Goal: find the biaxial strain in the (010) plane at which NiAg2Sn (Pmn2_1) has a mean nearest-neighbour distance of 2.7381 Å, give or take 0.0008 Å. Method: PBEsol in VASP. For this check, the available settings are -2.4, -1.6, -0.8 and 0 %, so the answer has to come from one of those.

At 0 % the result is 2.7452 Å. The value so far is too high. Since stretching a crystal usually moves its atoms apart, the next run goes to −1.6 %, which gives 2.7379 Å. Close enough to the target of 2.7381 Å. Done after two runs. For exactly 2.7381 Å, interpolation between the runs gives roughly −1.556 %.